## Finding the number of layers that gives WPBr (R3m) a chosen mean nearest-neighbour distance

Our question concerns WPBr (R3m): which number of layers yields a mean nearest-neighbour distance of 2.4976 Å within 0.0007 Å? We proceed by running PBE+D3(BJ) calculations in VASP 6.6.1. Since calculations could be done at 1, 2, 3 and 5 layers only, the question must be answered among these values.

At 1 layer, the starting point, the result is 2.5133 Å. Starting from the end of the range gave a value that was too high. That leaves settings on one side only. With 2 layers the result is 2.5025 Å. Still short of the target, we push on to 5 layers, where the result is 2.4977 Å. Since this is within the tolerance of the target value, the search is complete after three runs.

All of the calculations mentioned so far appear below, listed in the order in which they were run.

\begin{tabular}{lr}
\hline
layers & mean nearest-neighbour distance (Å) \\
\hline
1 & 2.5133 \\
2 & 2.5025 \\
5 & 2.4977 \\
\hline
\end{tabular}